Finding a crystal with a given mean nearest-neighbour distance among crystals of space group C2/m

Here is a search problem. Which of these 13 crystals of space group C2/m has a mean nearest-neighbour distance of 2.53 Å to within 0.03 Å? We answer it with UPET at the PET-OMat-S level, one candidate after another. The table below gives the mean atomic mass of each candidate, which is known beforehand.

```
candidate,mean atomic mass (u)
SiGe3,61.5
Sc4CoIr7,132.0
Ti2VWO8,38.2
V2Cd2O7,39.9
Ni2CuRu2,76.6
Hf2TiN3,74.5
Sc2InN3,41.1
Zr5TiN6,49.0
Zr2TiN3,45.4
Fe2PbAs2H2O10,37.1
Fe2Ni3,57.6
CrGa8W,79.4
Al5Cu3Ag2,54.1
```

Earlier results for crystals of space group C2/m show that those with a higher mean atomic mass mostly have a larger mean nearest-neighbour distance. We use this to guide the choice.

1. Starting with Fe2PbAs2H2O10, we get 1.63 Å.
2. This is too low, so a crystal with a higher mean atomic mass is chosen next: Sc4CoIr7, with a mean atomic mass of 132.0 u. It gives 2.69 Å.
3. Since the result exceeds the target, the next candidate has a lower mean atomic mass. This is Ni2CuRu2 (76.6 u), which gives 2.52 Å.

The result is close enough, so the search can stop here with this crystal.